At what pressure does the lattice parameter a of BAsO4 (I-4) reach 4.536 Å, to within 0.020 Å? We answer this with calculations using PET-OMat-S in UPET 0.3.1. The runs are restricted to 0, 2.5, 5 and 10 GPa, and no other settings can be used.

The first run, at 0 GPa, gives 4.586 Å. Our value is too high. It is known that pressure usually shortens the lattice parameters, so the search continues with 5 GPa. This gives 4.430 Å. From a straight line through the two most recent points, the target lies near 1.6 GPa. At 2.5 GPa, the nearest available setting, the result is 4.493 Å. Neither 0 GPa nor 2.5 GPa gives a result within the tolerance, even though the target of 4.536 Å lies between them and they are adjacent settings. The closest result is that of 2.5 GPa, namely 4.493 Å, and a linear estimate places the target at about 1.3 GPa.